### Tuning the lattice parameter c of V2AlC (P6_3/mmc) by varying the pressure

At what pressure does the lattice parameter c of V2AlC (P6_3/mmc) reach 13.07 Å, to within 0.01 Å? We answer this with calculations using PET-MAD-S 1.6 in UPET. The runs are restricted to 0, 3, 6, 9 and 12 GPa, and no other settings can be used.

Starting at 0 GPa, we obtain 13.21 Å.

Our value is too high. It is known that pressure usually shortens the lattice parameters, so the search continues with 3 GPa. This gives 13.15 Å.

A linear estimate from the last two runs puts the target at about 7.0 GPa. The nearest setting we can use is 6 GPa, giving 13.07 Å.

This result is close enough to the target, so no further runs are needed.